### Progress report: biaxial strain in its plane and the minimum direct gap of ZrBrN (single layer)

The aim of this search is the biaxial strain in its plane that brings the minimum direct gap of ZrBrN (single layer) to 2.994 eV within 0.020 eV. All runs use HSE06@PBE in GPAW. Before these calculations, the structures had been relaxed with LDA. My runs are restricted to -2, -1, 0, +1 and +2 %.

At 0 % I get 3.142 eV. That is too high, but from one run I cannot yet say which way the setting should change. A second run at +1 % gives 3.034 eV. I kept going in the same direction, to +2 %, since the last step was not large enough. This gave 2.931 eV. The results for +1 % and +2 %, two neighbouring settings, bracket the target of 2.994 eV, but both are outside the tolerance, so the search ends without a match. My closest result is 3.034 eV, for +1 %. A straight line between the two results meets the target at about +1.4 %.